The task is to find which of 12 crystals that contain nickel has a density of 9.70 g/cm³, within 0.20 g/cm³. For this, the density of one candidate after another is calculated with SCAN, using GPAW 26.7.0.

The mean atomic mass of each candidate is already known and is listed in the following table.

```
candidate              mean atomic mass (u)
ZnNi3C (Pm-3m)                        50.69
FeNi (CsCl type)                      57.27
CsKNiF6 (F-43m)                       38.30
TiNiSi (half-Heusler)                 44.88
TiNiSn (half-Heusler)                 75.09
Al2NiCu (P3m1)                        44.05
CoNiSiGe (Pmm2)                       54.59
YNiSb (half-Heusler)                  89.79
In3Ni2 (P-3m1)                        92.37
HfNiSn (half-Heusler)                118.63
Ni2CuSn (F-43m)                       74.91
NiSe (NiAs type)                      68.83
```

For crystals that contain nickel, the mean atomic mass and the density have mostly risen together in earlier results: a higher mean atomic mass went with a higher density. The next candidate is chosen on this basis.

First, FeNi is calculated, and a value of 8.34 g/cm³ is found.

The result lies below the target. For this reason Ni2CuSn is taken next, as its mean atomic mass is higher (74.91 u). A value of 9.65 g/cm³ is obtained.

With this crystal the target is reached, so no further candidates need to be calculated.